**Screening crystals that contain titanium for density of states near the Fermi level**

This section identifies which of 12 crystals that contain titanium has a density of states near the Fermi level of 1.169 states/eV per atom, within 0.030 states/eV per atom. The density of states near the Fermi level is calculated for one candidate at a time with PBE in Quantum ESPRESSO 7.5.

Earlier calculations give the mean nearest-neighbour distance of each candidate, as listed in the following table.

```
candidate   structure  mean nearest-neighbour distance (Å)
HfTi3TaN5         R3m                                 2.16
Ti2NCl          P-6m2                                 2.27
Ti3MoSi3Ge         Pm                                 2.49
TiPt3Si4           Pm                                 2.46
Ti3Al2Cu         P2/m                                 2.71
TiCuSb       P6_3/mmc                                 2.70
La2TiRuO6      P4/mmm                                 2.12
TiAl2Ir         I-4m2                                 2.76
TiW            P4/mmm                                 2.68
Hf2Ti2VN5        R-3m                                 2.16
Ti6PdPt        P4/mmm                                 2.83
ZrTi2MoC4        C2/m                                 2.18
```

In earlier work on crystals that contain titanium, crystals with a larger mean nearest-neighbour distance were mostly found to have a higher density of states near the Fermi level. The search uses this tendency to select candidates.

The search begins with Ti2NCl, whose density of states near the Fermi level comes out as 0.506 states/eV per atom. The value lies below the target. The search therefore moves to TiCuSb, with a larger mean nearest-neighbour distance of 2.70 Å, and obtains 1.183 states/eV per atom. This crystal is therefore the one sought, and the search ends.